The question is at which pressure the mean nearest-neighbour distance of SrSnS3 (R3m) reaches 2.715 Å, within 0.003 Å. It is answered by calculations with rev-vdW-DF2 in VASP. At settings other than 0, 1.5, 3, 4.5 and 6 GPa, no runs could be done.

The calculation at 0 GPa serves as a starting point and gives 2.762 Å.

The current result is too high, and pressure usually brings the atoms closer together. This fixes the side on which the next setting is chosen. At 3 GPa the calculation gives 2.728 Å.

A straight line fitted through the two latest points meets the target near 4.1 GPa. The closest setting available, 4.5 GPa, yields 2.713 Å.

This result is close enough to the target of 2.715 Å, so the search stops here, after three runs in total.

All runs of this section are collected in the following table in chronological order.

| pressure (GPa) | mean nearest-neighbour distance (Å) |
|---|---|
| 0 | 2.762 |
| 3 | 2.728 |
| 4.5 | 2.713 |